At which pressure does SrAgOF (P4/nmm) have a lattice parameter c of 8.5475 Å? We accept a deviation of 0.0100 Å. The calculations use PET-OMat-S in UPET. The available settings are 0, 2, 4 and 8 GPa. No other values can be used.

First we calculate at 0 GPa. This gives 8.7022 Å. So far the result is too high. We use a known fact here: pressure usually shortens the lattice parameters. This points to 4 GPa, which gives 8.5409 Å. That meets the target of 8.5475 Å. No more runs are needed. An interpolation between the runs puts exactly 8.5475 Å at about 3.84 GPa.